**Adjusting pressure to reach a chosen band gap in Cl (Cmce)**

Using VASP with HSE06+D3, the search determines the pressure at which the band gap of Cl (Cmce) equals 4.38 eV, within a tolerance of 0.01 eV. Calculations are limited to a fixed set of settings, namely 0, 1.5, 3 and 6 GPa.

The search begins at 3 GPa, where the calculation gives 4.19 eV. This is too low, and a single run does not show which way the setting should move, so a second run follows at 1.5 GPa. It gives 4.25 eV. Drawing a straight line through the two most recent results puts the target near -1.8 GPa, so the next run uses the closest available setting, 0 GPa, and obtains 4.38 eV. The result is within the tolerance, so the workflow accepts it and stops the search.

All of these runs are collected in the following table, in the sequence in which they were carried out.

\begin{tabular}{lr}
\hline
pressure (GPa) & band gap (eV) \\
\hline
3 & 4.19 \\
1.5 & 4.25 \\
0 & 4.38 \\
\hline
\end{tabular}